### Reaching a target volume per atom in BN (wurtzite) by varying the biaxial strain in the (10-10) plane

To find the biaxial strain in the (10-10) plane at which BN (wurtzite) has a volume per atom of 6.11 Å³, within 0.01 Å³, a series of PET-OMat-S calculations was run in UPET 0.3.1. Runs can be performed at 0, +0.5, +1 and +1.5 %, and at no settings in between.

The first run, at 0 %, gives 5.96 Å³. At this point the result is too low. It is known that stretching a crystal usually gives it more volume. This points the search toward +1 %, where the value is 6.07 Å³. A linear estimate from the last two results places the target near +1.36 %, so the next run is at +1.5 %, the closest available setting. It yields 6.13 Å³. Both neighbouring settings, +1 % and +1.5 %, miss the tolerance, although the target of 6.11 Å³ lies between their results. The search therefore reports +1.5 % as the closest, with 6.13 Å³. Interpolating linearly between the two results gives an estimate of about +1.33 %.